# Matching a set value of ionisation energy in a screen of films with (010) faces

It was to be determined which of 9 films with (010) faces has an ionisation energy of 5.01 eV within 0.10 eV. Candidates were calculated one after the other using VASP at the PBEsol level.

Values of band gap from earlier calculations are collected below for all candidates.

| candidate | crystal structure | film | band gap (eV) |
|---|---|---|---|
| MgSiN2(010) | Pna2_1 | 9.7 Å | 2.935 |
| Ge3SnTe4(010) | Cm | 4.2 Å | 0.379 |
| CuBiS2(010) | Pnma | 5.8 Å | 0.808 |
| MgSnO2(010) | P2_1/m | 7.0 Å | 1.717 |
| Li2ZnGeO4(010) | C2/m | 7.3 Å | 2.259 |
| HfGeO4(010) | Cmmm | 6.6 Å | 2.083 |
| ScTaO4(010) | P2/c | 11.4 Å | 3.958 |
| GaIn3N4(010) | Cm | 8.6 Å | 0.560 |
| SiSn(010) | Cm | 4.2 Å, H-capped | 1.753 |

For films with (010) faces, it was found earlier that the ionisation energy is mostly higher where the band gap is larger. This trend is used in selecting candidates.

The calculations began with MgSiN2(010), whose ionisation energy came out as 5.54 eV.

The value exceeds the target. Accordingly, Li2ZnGeO4(010), whose band gap is smaller at 2.259 eV, was calculated next and yielded 5.85 eV.

The result for Li2ZnGeO4(010) moved away from the target, contrary to the rule of thumb. The band gap is therefore not the only factor, and the search was continued. Since the last result was too high, a candidate with a smaller band gap was taken. For MgSnO2(010) (1.717 eV), 4.63 eV was obtained.

A linear estimate from the last two results placed the target at a band gap of about 1.886 eV. The nearest candidate left was SiSn(010) (1.753 eV), which gave 4.93 eV.

This crystal meets the tolerance and is recorded as the result of the search, which required four runs.